Our aim was to find a candidate among 10 crystals of space group Cm that contain carbon with a longitudinal speed of sound within 0.10 km/s of 8.80 km/s. The calculations were done one crystal at a time in UPET with PET-MAD-S 1.6. We start from the mean nearest-neighbour distances of the candidates, which were calculated before:

```
candidate   mean nearest-neighbour distance (Å)
Si4Ge4SnC                                 2.235
Ge3Sn5C2                                  2.316
Hf3NbC2N2                                 2.248
Si7C5                                     1.867
Si5PbC6                                   1.909
SiGe4C7                                   1.745
Zr3HfSi4C8                                1.956
Si2Ge2SnC                                 2.135
TaW3C2N2                                  2.188
TiNbCN                                    2.149
```

To pick candidates, we used a trend from earlier results for crystals of space group Cm that contain carbon. There, a larger mean nearest-neighbour distance mostly comes with a lower longitudinal speed of sound.

1. For Ge3Sn5C2, our first candidate, we get a longitudinal speed of sound of 4.15 km/s.
2. This is lower than we want, so we went to Si7C5, whose mean nearest-neighbour distance of 1.867 Å is smaller. We get 10.15 km/s.
3. Following a straight line through the last two points, the target should be at a mean nearest-neighbour distance of roughly 1.968 Å. Zr3HfSi4C8 (1.956 Å) is the closest remaining candidate, and it gives 6.63 km/s.
4. From a straight line through the last two results, the target lies at a mean nearest-neighbour distance of about 1.901 Å. The nearest candidate left is Si5PbC6, with 1.909 Å, giving 8.78 km/s.

This matches 8.80 km/s within the tolerance, so the search is over.